### Selection of a crystal from crystals of four elements by its longitudinal speed of sound

Using PET-OMAD-S+D3(BJ) in UPET 0.3.1, we compute the longitudinal speed of sound of 8 crystals of four elements one by one until a candidate reaches 4.889 km/s within 0.200 km/s.

Earlier calculations provide the mean nearest-neighbour distance of each candidate, listed in the following table.

```
candidate    structure  mean nearest-neighbour distance (Å)
NaTaSeS          P-6m2                               2.5763
Y2ScAlN4            Cm                               2.1378
Ga4In4As7P          Pm                               2.4644
YSc2AlN4          Cmmm                               2.1747
Al4Ga3As6N         R3m                               2.3167
Zr3HfPb4S12         Pm                               2.5609
Al2GaIn3Sb6         Cm                               2.6681
ScAl3In4N8          Pm                               1.9752
```

The choice of candidates follows a trend seen in earlier results for crystals of four elements. In these, a larger mean nearest-neighbour distance usually comes with a lower longitudinal speed of sound.

The first candidate is Zr3HfPb4S12, whose longitudinal speed of sound comes out at 3.489 km/s. To bring the value up, we move to Al4Ga3As6N, which has a smaller mean nearest-neighbour distance (2.3167 Å). Its result is 4.913 km/s. This crystal fulfils the criterion, which concludes the search.